How to tune the mean nearest-neighbour distance of Si (diamond) through the biaxial strain in the (110) plane

Our goal is a mean nearest-neighbour distance of 2.3632 Å for Si (diamond), within 0.0020 Å, and the setting we can change is the biaxial strain in the (110) plane. We find it by running SCC-DFTB calculations in DFTB+. To answer this, we work with a short list of settings: -1.5, -0.75, 0, +0.75 and +1.5 %. No other settings can be used for the runs.

The first run, at −0.75 %, gives 2.3518 Å.

The value so far is too low. We know that stretching a crystal usually moves its atoms apart, so the next setting should lie on the side this points to. We try 0 %, which gives 2.3639 Å.

Because this is within the tolerance, the search is finished after two runs.

To hit 2.3632 Å exactly, we would need a setting of about −0.043 %, as an interpolation between the runs shows.